In this example we search among 10 crystals that contain indium. The goal is a band gap of 0.7 eV, within 0.1 eV. We run SCAN calculations in GPAW, one candidate after another. The crystal structures were relaxed before these calculations. This was done with another method, r2SCAN.

Here are the candidates with their mean atomic mass. These values are known in advance.

| candidate | structure | mean atomic mass (u) |
|---|---|---|
| Zn2Al3InO8 | R-3m | 32.47 |
| Al4In2SbAs3P2 | Cm | 62.17 |
| GaInCu2S4 | I-42m | 54.98 |
| LiIn2Ge | Heusler | 77.30 |
| SrCaInPd2 | Cc | 91.07 |
| GaInAg2S4 | I-42m | 66.07 |
| AlGaInN3 | Cm | 42.26 |
| Al5In3As4P4 | P1 | 56.43 |
| InCuO | P4_222 | 64.79 |
| In5AsP4 | Cm | 77.29 |

For crystals that contain indium, a higher mean atomic mass mostly goes with a smaller band gap. Earlier results show this. It helps us pick the next candidate.

First we calculate Al5In3As4P4. The result is 1.7 eV. The result is above what we want. We turn to In5AsP4, which has a higher mean atomic mass of 77.29 u. Its calculation gives 0.7 eV. Here we have found the crystal we were looking for. No more candidates need checking.